This search covered 12 crystals of four elements and sought a volume per atom of 16.513 Å³, within 0.400 Å³. Each candidate was calculated individually with SevenNet-l3i5 using SevenNet 0.13.0.

The previously known mean atomic mass of the candidates is tabulated below.

```
candidate           mean atomic mass (u)
ZrHf2TiO8 (I-4)                    52.01
Si2Ge4SnPb (Pm)                    84.07
Al3GaPN3 (Pm)                      27.96
Co2Ni2GeSn (P3m1)                  71.10
AlGaCoPd (P4mm)                    65.51
La2AlGaO6 (R-3)                    47.05
Sr2NbBiO6 (P4/mmm)                 57.31
NiPdSiGe (Pm)                      66.46
BaSrTi2O6 (P4/mmm)                 41.67
ScAl2GaO6 (Imm2)                   26.46
Si3Ge4Sn2C (P3m1)                  62.42
Li2TaNbO6 (C2)                     38.37
```

Earlier results for crystals of four elements showed that those with a higher mean atomic mass mostly had a larger volume per atom. This trend guided the choice of candidates.

The search started with La2AlGaO6 and obtained 11.644 Å³. The value lay below the target, and the search moved to a higher mean atomic mass. The candidate Si2Ge4SnPb, with a mean atomic mass of 84.07 u, gave 26.061 Å³. A linear estimate based on the last two results gave a mean atomic mass of about 59.55 u. The candidate Sr2NbBiO6, with 57.31 u, was closest and resulted in 15.622 Å³. A straight line through the last two results placed the target at a mean atomic mass of about 59.59 u. Of the remaining candidates, Si3Ge4Sn2C came closest, with 62.42 u, and gave 22.305 Å³. The interval from 57.31 u to 62.42 u in mean atomic mass was indicated by the results and the search rule as the location of the wanted crystal. No untried candidate lay within it, so the search was closed. The closest computed value was that of Sr2NbBiO6, 15.622 Å³.